# Searching crystals that contain molybdenum for a given density

Using optB88-vdW in CP2K 2026.2, I calculate the density of 15 crystals that contain molybdenum one by one until one comes to 5.7 g/cm³, within 0.3 g/cm³. For each candidate I already have the mean atomic mass, shown in the table below.

| candidate | structure | mean atomic mass (u) |
|---|---|---|
| Zr3NbMo2N6 | Cm | 53.5 |
| ZrMoN2 | R-3m | 53.8 |
| WMoTe2Se2 | P-6m2 | 115.5 |
| HfMoN2 | P-6m2 | 75.6 |
| MoSO | P4/nmm | 48.0 |
| WMo3 | P4/mmm | 117.9 |
| ZrMoS4 | Cm | 52.6 |
| WMoTe3S | P3m1 | 115.8 |
| TiMoC | I4_1md | 51.9 |
| Mo2SeS3 | P2_1/m | 61.2 |
| HfMoP2 | P-3m1 | 84.1 |
| WMoS6 | P4/mmm | 59.0 |
| Ta3Mo2 | R-3m | 146.9 |
| Hf2NbMoC4 | R3m | 74.2 |
| MoSiC2 | R3m | 37.0 |

Earlier results for crystals that contain molybdenum show that those with a higher mean atomic mass mostly have a higher density. I use this to choose the next candidate.

I begin the search with TiMoC and obtain 6.7 g/cm³.

I need a lower value, so I go to a crystal with a lower mean atomic mass. For MoSiC2, with 37.0 u, I get 5.2 g/cm³.

I draw a straight line through the last two points and read off a mean atomic mass of about 42.0 u. Among those left, MoSO (48.0 u) is nearest, and I get 5.6 g/cm³.

This is the crystal I was looking for, so the search ends after three runs.